The search covers 12 crystals of space group P3m1 and seeks a bulk modulus of 109.99 GPa, within 3.00 GPa. The bulk modulus of each candidate is calculated separately with r2SCAN+rVV10 in VASP. The mean nearest-neighbour distance of the candidates, as obtained in earlier calculations, is summarised in the following table.

```
candidate  mean nearest-neighbour distance (Å)
MgCdHgTe3                                 2.81
Ga3P2N                                    2.15
Cd4Se3S                                   2.61
Al3P2N                                    2.13
Hf3Se5S                                   2.64
Ge3Te2Se                                  2.76
GeSeS                                     2.47
In3AsP2                                   2.56
MgCdHgSe3                                 2.61
MgCdHgS3                                  2.49
Hf2Se3S                                   2.62
Hf4TeSe6S                                 2.63
```

Among crystals of space group P3m1, a larger mean nearest-neighbour distance mostly goes with a smaller value of bulk modulus, according to earlier results. The search makes use of this.

The first candidate is Cd4Se3S, with a bulk modulus of 55.48 GPa. This result is too low, so the next candidate has a smaller mean nearest-neighbour distance: Ga3P2N, with 2.15 Å. It gives 105.48 GPa. To raise the value, the next candidate is Al3P2N, with a smaller mean nearest-neighbour distance of 2.13 Å. Its result is 109.52 GPa. The crystal therefore meets the requirement, and no further candidate is examined.